Search among crystals that contain gold for a wanted entropy at 298 K

Target entropy at 298 K 29.7 J/(K·mol of atoms), tolerance 0.8 J/(K·mol of atoms), among 11 crystals that contain gold. Calculations one candidate at a time, PBEsol in VASP 6.6.1. Candidates and their mean nearest-neighbour distance from prior calculations:

```
candidate             mean nearest-neighbour distance (Å)
InAuO2 (P6_3/mmc)                                    2.07
Li2GaAu (F-43m)                                      2.66
Mg2AuRh (P4/mmm)                                     2.74
CsAu3Se2 (P-3m1)                                     2.66
Al2Au (antifluorite)                                 2.60
GaAuO2 (P6_3/mmc)                                    2.02
TaAu (P4/mmm)                                        2.87
ScAlAu2 (Heusler)                                    2.82
BaAuAs (P6_3/mmc)                                    2.89
Sc3AuRh2 (P-3m1)                                     2.76
AgAu3 (Cu3Au type)                                   2.88
```

The choice of candidate relies on earlier results for crystals that contain gold, in which a larger mean nearest-neighbour distance mostly came with a higher entropy at 298 K.

1. The first candidate, Mg2AuRh, gives 32.7 J/(K·mol of atoms).
2. Since the value is above the target, Li2GaAu follows, with its smaller mean nearest-neighbour distance of 2.66 Å. It gives 31.1 J/(K·mol of atoms).
3. A linear estimate through the last two points gives a mean nearest-neighbour distance of about 2.59 Å. Candidate Al2Au (2.60 Å) is nearest and gives 30.1 J/(K·mol of atoms).

This crystal is the one sought. Search complete.